Calculations with LDA in GPAW were used to find the biaxial strain in the (001) plane at which Si3Sn (P-4m2) attains an in-plane stress of -2.8 GPa, within 0.4 GPa. No settings other than -3, -1.5, +1.5 and +3 % can be used in the calculations.

The first run, at -1.5 %, gave -2.1 GPa. The result up to this point was too high. This, together with the fact that more stretching needs more tensile stress, led to -3 % being calculated next, and -4.1 GPa was obtained. Between -3 % and -1.5 %, two neighbouring settings, the target of -2.8 GPa is passed, but neither result lies within the tolerance. The nearer one belongs to -1.5 % and amounts to -2.1 GPa. On a straight line between the two, the target would be reached at about -2.0 %.